The pressure required for the lattice parameter c of CoSe (NiAs type) to reach 5.1796 Å, within a tolerance of 0.0040 Å, is located by a series of PET-OMat-S runs in UPET. Calculations were restricted to 0, 1.5, 3 and 6 GPa.

A value of 5.1940 Å results from the initial calculation at 0 GPa. Because pressure usually shortens the lattice parameters and the current value was too high, 1.5 GPa was chosen for the next run, giving 5.1787 Å. With this value, the target of 5.1796 Å is reached within the tolerance after two runs, and the search was stopped. The setting corresponding to exactly 5.1796 Å is estimated by interpolation at roughly 1.41 GPa.